### A crystal with a set Debye temperature among crystals of two elements

16 crystals of two elements are candidates. Target Debye temperature: 247.45 K, within 20.00 K. Each is calculated in turn with PET-OMAD-S in UPET. Candidates and their known mean atomic mass:

```
candidate,structure,mean atomic mass (u)
ReO3,ReO3 type,59
W2Ge3,I4/mmm,117
PdSb,NiAs type,114
Hf3Pt4,I4/mmm,188
SiSn,wurtzite,73
Ge7Sn,P-43m,78
AgBr,rock salt,94
AlF3,ReO3 type,21
Li5Mg3,Cmmm,13
Li7Mg,P-6m2,9
V2Ga,I4/mmm,57
ScRh3,Cu3Au type,88
SrSi2,CdI2 type,48
Ti2W3,C2/m,129
Ge5C,I-4m2,63
CdPt3,Cu3Au type,174
```

In earlier results for crystals of two elements, the Debye temperature is mostly lower when the mean atomic mass is higher. This is used to pick candidates.

The first candidate, ReO3, gives 595.29 K. This is too high, so a crystal with a higher mean atomic mass is taken next: Hf3Pt4, whose mean atomic mass is 188 u. It gives 245.16 K. This is the crystal sought, found after two runs.